To find a crystal with a c-axis product of resistivity and mean free path of 158.4 ×10⁻¹⁶ Ω m², within 6.0 ×10⁻¹⁶ Ω m², among 8 crystals of space group P6_3mc, the candidates are calculated successively with r2SCAN in the unnamed plane-wave code.

The volume per atom of each candidate is known from earlier calculations and is listed below.

\begin{tabular}{lr}
\hline
candidate & volume per atom (Å³) \\
\hline
HfNiGe & 15.500 \\
NbNiGe & 14.455 \\
TaNiGe & 14.354 \\
ZrNiGe & 15.875 \\
LuAuSn & 22.682 \\
YAuSn & 23.540 \\
LiZnGe & 16.234 \\
MgAuSn & 22.267 \\
\hline
\end{tabular}

Among crystals of space group P6_3mc, a larger volume per atom has in earlier results mostly gone together with a larger c-axis product of resistivity and mean free path. The search draws on this tendency.

The first candidate is TaNiGe, for which the c-axis product of resistivity and mean free path comes out as 9.1 ×10⁻¹⁶ Ω m².

Since the value falls short of the target, the next candidate should have a larger volume per atom. The choice falls on YAuSn (23.540 Å³), which gives 157.3 ×10⁻¹⁶ Ω m².

With this value, the crystal meets the target of 158.4 ×10⁻¹⁶ Ω m² and the search is complete after two runs.